In this example, the strain along [0001] under uniaxial stress is sought at which the transverse strain of CuAg (R-3m) reaches 0.23 %, within 0.04 %. The question is answered by calculations with SCAN+rVV10 in VASP. For this question, the settings at which runs can be carried out are -1.5, -0.75, +0.75 and +1.5 %, and no others.

The first run is made at −1.5 %, and a value of 0.47 % is obtained. A value that is too high has been obtained. As a crystal that is stretched in one direction usually shrinks across it, the next run is made at −0.75 %. This run yields 0.24 %. The result is close enough to the target, 0.23 %, and no further runs are needed. In total, two runs were made.